# Screening crystals that contain germanium for a target formation energy

The formation energy of 11 crystals that contain germanium is calculated one by one with PBE+U (VASP 6.6.1) until one reaches -2.243 eV/atom within 0.070 eV/atom.

Known values of volume per atom from previous calculations, per candidate:

```
candidate           volume per atom (Å³)
Eu2TmZn4Ge4 (Immm)                 20.51
Na2VGeO5 (P4/nmm)                  13.05
MgFe3Ge2O8 (C2/m)                  11.87
EuPtGe2 (Immm)                     21.18
EuAl2Ge (Pnma)                     22.46
FeAg2GeO4 (Pc)                     14.66
SrMn2Ge2O8 (P1)                    14.58
K2MnGe2O6 (C222_1)                 16.89
KCoGeO4 (Pna2_1)                   16.44
EuRh9Ge4 (I4/mcm)                  16.18
Ca3CoGe2O8 (C2/c)                  12.99
```

Guide for the search: in earlier results for crystals that contain germanium, formation energy mostly rises with volume per atom, a larger volume per atom going with a higher formation energy.

The first candidate, FeAg2GeO4, gives -1.282 eV/atom.

Too high, so the search moves to a smaller volume per atom. Ca3CoGe2O8, with 12.99 Å³, gives -2.600 eV/atom.

Estimate by straight line: volume per atom ≈ 13.44 Å³. Next Na2VGeO5 (13.05 Å³): -2.276 eV/atom.

This crystal fits. No further candidates checked.